# Screening crystals of the WC type by density

This entry searches 12 crystals of the WC type for one with a density of 8.7 g/cm³, allowing 0.2 g/cm³. I calculate candidates in turn with PBE, using VASP 6.6.1. For all candidates the mean atomic mass is known in advance:

\begin{tabular}{lr}
\hline
candidate & mean atomic mass (u) \\
\hline
EuBi & 180 \\
BiP & 120 \\
MgO & 20 \\
InOs & 153 \\
NaRh & 63 \\
BiSb & 165 \\
MgRe & 105 \\
TiNi & 53 \\
BiAs & 142 \\
CoSn & 89 \\
LiMo & 51 \\
BiN & 111 \\
\hline
\end{tabular}

For crystals of the WC type, those whose mean atomic mass is higher have mostly had a density that is higher as well, according to earlier results. That guides which candidate comes next.

1. Starting with TiNi, the density is 5.9 g/cm³.
2. Too low, so I pick MgRe, whose mean atomic mass is higher at 105 u. Its result is 10.9 g/cm³.
3. A straight line through the last two results puts the target at a mean atomic mass of about 82 u. Of those left, CoSn comes nearest (89 u). It gives 8.8 g/cm³.

With this, the crystal that meets the target of 8.7 g/cm³ is found, and the search ends.